Matching a target minimum direct gap within a set of crystals that contain selenium

We search 12 crystals that contain selenium for one with a minimum direct gap of 1.2 eV to within 0.1 eV, running PBE calculations in GPAW one candidate at a time.

From earlier calculations we already know the formation energy of each candidate:

```
candidate            formation energy (eV/atom)
ZnSnTeSe (R3m)                           −0.327
Li8SeS3 (Pm-3m)                          −1.326
Zn4TeSe2S (Pm)                           −0.639
Na2SeO (P31m)                            −0.958
GeSn2Te2Se (P2_1/m)                      −0.244
Zn2CdSe3 (P3m1)                          −0.664
Sc2Se2S (P-6m2)                          −1.548
Zn2CdTeSe2 (P3m1)                        −0.581
BaAg2Se2 (P-3m1)                         −0.878
Rb2SeBr6 (Fm-3m)                         −1.033
Mg3Zn4CdSe8 (Pm)                         −0.890
Pb3TeSeS (P3m1)                          −0.490
```

Earlier results give us a hint for crystals that contain selenium. Those whose formation energy is higher mostly have a minimum direct gap that is smaller, so we pick candidates with that in mind.

We start with Pb3TeSeS, whose minimum direct gap comes out as 0.6 eV. Too low. We move to Zn2CdSe3, whose formation energy is lower at −0.664 eV/atom, and get 0.7 eV. A straight line through the last two results puts the target at a formation energy of about −1.534 eV/atom. Of the crystals left, Sc2Se2S comes nearest, at −1.548 eV/atom, and gives 1.2 eV. This crystal is the one we were looking for, and the search stops here.